# Band gap of B2PN (R3m) as a function of biaxial strain in the (0001) plane

Calculations with PBE in CP2K 2026.2 were used to find the biaxial strain in the (0001) plane giving B2PN (R3m) a band gap of 0.717 eV, within 0.020 eV. Only the settings 0, +1, +2 and +3 % were available for the runs.

The first run, at 0 %, gave 0.447 eV. After the first run at an extreme setting gave a value that was too low, the search was limited to settings on one side. The result for +1 % was 0.591 eV.

From the last two runs, a linear estimate pointed to about +1.9 %. At +2 %, the nearest setting available, the result was 0.711 eV. That met the target of 0.717 eV within the tolerance, so the search stopped.